The task is to find the biaxial strain in the (0001) plane at which SiSn3O8 (R-3) has a band gap of 1.14 eV. A result within 0.01 eV counts. We use PBEsol in VASP. The available settings are -1, -0.5, +0.5 and +1 %. No values in between can be computed here.

The first run is at -1 %. It gives 1.42 eV.

We started at the extreme setting. The value was too high. So we can only move in one direction, and -0.5 % comes next. It gives 1.35 eV.

Fit a straight line to the last two points. The target falls at roughly +1.00 %. So we run at +1 %, the nearest setting. We get 1.13 eV.

That meets the tolerance. No further runs are needed.